## Search among crystals that contain oxygen for a given shear modulus

This section searches 9 crystals that contain oxygen for one with a shear modulus of 37.32 GPa to within 2.00 GPa, calculating the shear modulus of each candidate in turn with MACE-MPA-0 in MACE 0.3.16. The formation energy of each candidate, known from earlier calculations, is listed below.

```
candidate	formation energy (eV/atom)
Ba2SrZr2SnO9 (Cmmm)	-3.03
CaZn2CdO4 (Amm2)	-1.77
Al2In2S3O3 (R3)	-1.34
CsBiO2 (R-3m)	-1.35
LuTaPb2O6 (R3)	-2.49
NaLaZrTiO6 (P2/m)	-3.19
HfNb2O6 (P-3m1)	-2.84
SrGaBO4 (Pnma)	-2.60
MgO (wurtzite)	-2.76
```

The selection uses a trend seen in earlier results for crystals that contain oxygen: a higher formation energy mostly comes with a lower shear modulus.

1. First, CsBiO2 is calculated, giving 30.96 GPa.
2. Too low. Moving to a lower formation energy, LuTaPb2O6 (−2.49 eV/atom) is calculated next and gives 36.01 GPa.

This crystal satisfies the tolerance for the target value 37.32 GPa, which ends the search after two runs.